The aim was to find the share of Ga replaced by Al at which the band gap of GaBP2 (R3m) came to 0.535 eV, within 0.005 eV. The runs used PBE in VASP. Only a fixed set of settings was available for the simulations: 0, 33.3, 66.7 and 100 %.

A first calculation at 100 % yielded 0.581 eV. The first run had used the setting at one end of the range, and its value came out too high. That left only settings on one side, so the next run used 33.3 %, which gave 0.534 eV. The value was within the tolerance of the target, which ended the search after two runs. An interpolation between the runs put the exact value of 0.535 eV at about 34.7 %.